Finding the share of Nb replaced by V that gives Nb2O5 (C2/c) the wanted lattice parameter c

Goal: the share of Nb replaced by V that brings the lattice parameter c of Nb2O5 (C2/c) to 5.5975 Å, within 0.0010 Å. Each run is a calculation with MACE-MPA-0+D3(BJ) in MACE 0.3.16. For reference, the settings that can be run are 0, 5, 8.33 and 12.5 %. Values in between cannot be computed directly.

First run: at 0 %, the value is 5.6184 Å. The value from the first run, taken at an end of the range, was too high. The settings left to try all lie on the same side of it. Of these, 8.33 % is next, with a result of 5.6055 Å. The straight line through the two latest points crosses the target at roughly 13.5 %. At 12.5 %, the nearest setting, the value is 5.5976 Å. The target of 5.5975 Å is now met within the tolerance, so the search ends after three runs.

The runs described so far are listed below in the order in which they were done.

```
share replaced (%)   c (Å)
0                   5.6184
8.33                5.6055
12.5                5.5976
```